Our aim was to find a candidate among 8 crystals that contain magnesium with a formation energy within 0.090 eV/atom of -3.206 eV/atom. The calculations were done one crystal at a time in VASP 6.6.1 with LDA. The known mean atomic mass values of the candidates are these:

| candidate | mean atomic mass (u) |
|---|---|
| MgAg (R-3m) | 66.1 |
| MgSnN2 (R3m) | 42.8 |
| BaMgVO4 (I4mm) | 39.5 |
| Ca2MgO3 (P-3m1) | 25.4 |
| MgZnO2 (R3m) | 30.4 |
| MgV4CdO8 (F-43m) | 33.5 |
| MgSc4Al2Cd (R-3m) | 46.3 |
| MgHfN2 (P3m1) | 57.7 |

For crystals that contain magnesium, a higher mean atomic mass usually goes along with a higher formation energy, based on earlier results. This helped us choose the next candidate. First we calculated MgHfN2: -1.721 eV/atom. This is higher than we want, so we went to BaMgVO4, whose mean atomic mass of 39.5 u is lower. We get -2.729 eV/atom. From a straight line through the last two results, the target lies at a mean atomic mass of about 30.9 u. The nearest candidate left is MgZnO2, with 30.4 u, giving -2.340 eV/atom. The result for MgZnO2 is further from the target than before, which the rule of thumb did not predict. The mean atomic mass is only part of the story, and the search goes on. Since the result is too high, Ca2MgO3 is taken next, with its lower mean atomic mass of 25.4 u. It gives -3.252 eV/atom. Since this is within the tolerance of the target, we can stop here.